Task: find the strain along [0001] under uniaxial stress at which the minimum direct gap of AlGa4InN6 (P3m1) reaches 1.25 eV within 0.01 eV, using PBEsol calculations in VASP 6.6.1. The available settings are -3, -2, -1 and 0 %, and no others.

A first run at 0 % yields 1.02 eV. Since the first run, at an end setting, already gave a value that is too low, only one side is left. Next: -1 %, giving 1.10 eV. Drawing a straight line through the last two results gives roughly -2.9 %. The closest setting, -3 %, yields 1.25 eV. This is within the tolerance of the target, so the search ends.